There are 16 crystals of space group P-3m1 to choose from, and the goal is an elastic constant C44 of 47.14 GPa within 3.00 GPa. Candidates are calculated in turn with SevenNet-0+D3(BJ) in SevenNet 0.13.0.

The table lists the formation energy for each candidate, as obtained in earlier calculations.

| candidate | formation energy (eV/atom) |
|---|---|
| Rb2BaMgP2O8 | -2.64 |
| Mg4ZnCdO6 | -2.31 |
| Ga2InBiO6 | -1.68 |
| K3NaS2O8 | -2.02 |
| Ca2NF | -2.12 |
| K2BaMgP2O8 | -2.71 |
| AlInCu2O4 | -1.55 |
| YGa2InO6 | -2.31 |
| K3NaTe2O8 | -1.50 |
| K3NaSe2O8 | -1.51 |
| In2SeS | -0.55 |
| Hf3Se2S4 | -1.59 |
| AlGa2InO6 | -2.09 |
| AlGaCu2O4 | -1.75 |
| BaMgAg2P2O8 | -2.20 |
| BaSr2MgGe2O8 | -2.61 |

For crystals of space group P-3m1, earlier results link a higher formation energy to a lower elastic constant C44 in most cases. This is used to pick the next candidate.

First up is BaMgAg2P2O8. Its elastic constant C44 comes out at 28.56 GPa. The result is below the target, so I moved to a crystal with a lower formation energy, namely BaSr2MgGe2O8 at -2.61 eV/atom. It gives 46.27 GPa. The value is acceptably close to 47.14 GPa, which makes this crystal the answer.